## Finding the biaxial strain in the (010) plane that gives TiTaCo2Ru2 (Imm2) a desired density

Calculations with PBEsol in GPAW are used to determine the biaxial strain in the (010) plane at which TiTaCo2Ru2 (Imm2) reaches a density of 11.233 g/cm³, allowing a deviation of 0.030 g/cm³. Calculations are available only at -4.5, -3, -1.5 and 0 %, so the answer can be given only in terms of these settings.

At -1.5 %, the initial run produces 11.429 g/cm³.

The value obtained so far is too high, and since stretching a crystal usually lowers its density, the next run was placed at 0 %, which gave 11.246 g/cm³.

Since this agrees with the target of 11.233 g/cm³ within the tolerance, no further runs are needed.